Picking one of the crystals of space group P4/mmm by its Young's modulus

Among 14 crystals of space group P4/mmm, we looked for one with a Young's modulus of 303 GPa, within 10 GPa. The Young's modulus was calculated with MACE-MPA-0 in MACE 0.3.16, candidate by candidate. Earlier calculations gave the mean nearest-neighbour distance of each candidate. The table lists them.

```
candidate   mean nearest-neighbour distance (Å)
Mn6Zn2SeC                                2.1825
Co3Pt2W5                                 2.6429
AlInNi2                                  2.6244
Cs2LiInI6                                3.1562
Mg3ZnO4                                  2.1279
YSc2AlN4                                 2.1165
TiNbO4                                   2.1458
Ba3Hf2SnO9                               2.2682
NaLaHf2O6                                2.2103
Sr3Ta2SnO9                               2.2015
Cu2AgAuSn2                               2.7337
Ba2YNbO6                                 2.2504
Mn2TeSe                                  2.8046
Ba3ZrSn2O9                               2.2690
```

Earlier results for crystals of space group P4/mmm showed a pattern. Those with a larger mean nearest-neighbour distance mostly had a lower Young's modulus. This guided the choice.

First came NaLaHf2O6. Its Young's modulus was 207 GPa. This was too low. We picked YSc2AlN4, with a smaller mean nearest-neighbour distance of 2.1165 Å. The result was 300 GPa. This was the one. It met the target of 303 GPa, and the search ended after two runs.